I search for the biaxial strain in the (0001) plane that gives LaGdO3 (P3m1) a density of 7.431 g/cm³, within 0.010 g/cm³. The runs use MACE-MPA-0 in MACE. Keep in mind that the setup allows -2, -1, 0, +1 and +2 % and nothing else.

The first run, at 0 %, gives 7.367 g/cm³.
So far the value comes out too low. I choose -2 % next because stretching a crystal usually lowers its density, and it gives 7.509 g/cm³.
A straight line through the last two runs reaches the target at about -0.9 %. The nearest setting available is -1 %, and it gives 7.436 g/cm³.
That result is close enough to 7.431 g/cm³, and the search ends after three runs.

You can find every run from above in this table, kept in the order in which I made them.

```
strain (%)  density (g/cm³)
0                     7.367
-2                    7.509
-1                    7.436
```